Which of 11 crystals of space group P6_3/mmc has an elastic constant C12 of 78.3 GPa, within 3.0 GPa? The elastic constant C12 is calculated one candidate at a time with LDA in GPAW 26.7.0.

Earlier calculations give the mean nearest-neighbour distance for each candidate. These values are listed below.

```
candidate	mean nearest-neighbour distance (Å)
WSe2	2.51
SrAgAs	2.80
BaAgAs	2.88
BP	1.84
BaLiAs	2.88
NaAuSe	2.74
Al	2.81
MoS2	2.38
TiBeSi	2.27
TaBeSi	2.28
KNbO2	2.23
```

Among crystals of space group P6_3/mmc, earlier results link a larger mean nearest-neighbour distance to a lower elastic constant C12 in most cases. We use this to choose.

1. WSe2 is calculated first. The elastic constant C12 is 41.1 GPa.
2. The result falls short of the target. We move to TiBeSi, with a smaller mean nearest-neighbour distance of 2.27 Å, and get 77.2 GPa.

This crystal is the one that was looked for.